For Ge2PbC3 (P3m1), the strain along [0001] under uniaxial stress was sought at which the volume per atom equalled 14.43 Å³ to within 0.01 Å³. The runs used r2SCAN in VASP 6.6.1. The workflow allowed runs at -2.25, -1.5, -0.75 and 0 % and at no other settings.

Starting at -1.5 %, the calculated value was 14.27 Å³. Because stretching a crystal usually gives it more volume, a result that was too low indicated which side to search next. The workflow ran -0.75 % and obtained 14.35 Å³. Following a straight line through the last two points, the target was expected at about 0.00 %. The next run, at 0 %, gave 14.42 Å³. The tolerance was met at this point, and the search ended.